### Notes on pressure and the target lattice parameter a of InAg5Sn2 (Pmm2)

Question: at which pressure does the lattice parameter a of InAg5Sn2 (Pmm2) reach 4.863 Å, within 0.002 Å? Calculations with PBE in VASP 6.6.1 are used to find out. The available settings are 0, 1, 2 and 4 GPa, and no others can be run.

Run 1, at 0 GPa, yields 4.873 Å. Current value too high. As pressure usually shortens the lattice parameters, 1 GPa is the setting to try now. It gives 4.864 Å. That is within the tolerance of the target, so the search stops here.